Which of 12 crystals of four elements has a Young's modulus of 43.26 GPa, within 2.00 GPa? We answer this by calculating the Young's modulus of one candidate after another with PBE+D3(BJ) in the unnamed plane-wave code.

Earlier calculations provide the volume per atom of each candidate, listed as follows.

| candidate | volume per atom (Å³) |
|---|---|
| Ti4BrN4Cl3 (Fmm2) | 17.0 |
| MgCdPI (P3m1) | 30.5 |
| La3YGe2I4 (Pm) | 35.3 |
| NbIr2BiS8 (Pmn2_1) | 19.9 |
| Ta2WMoO11 (R3m) | 15.8 |
| GeSnSe2S2 (Pm) | 22.4 |
| Ga2Tl2TeSe3 (P3m1) | 28.6 |
| ZrHf2Te3Se3 (P3m1) | 26.6 |
| TiSnSe3S (Pm) | 22.9 |
| ZrPtSe2S2 (P2/m) | 21.3 |
| NaLiNb2Br12 (Pc) | 28.7 |
| HfPtSe2S2 (P2/m) | 21.5 |

Earlier results for crystals of four elements link a larger volume per atom to a lower Young's modulus in most cases, and the candidates are chosen accordingly.

We start with MgCdPI, which gives 19.03 GPa.

The value is too low. We therefore turn to TiSnSe3S, whose volume per atom is smaller at 22.9 Å³, and obtain 43.43 GPa.

This crystal meets the target, and no further candidates are examined.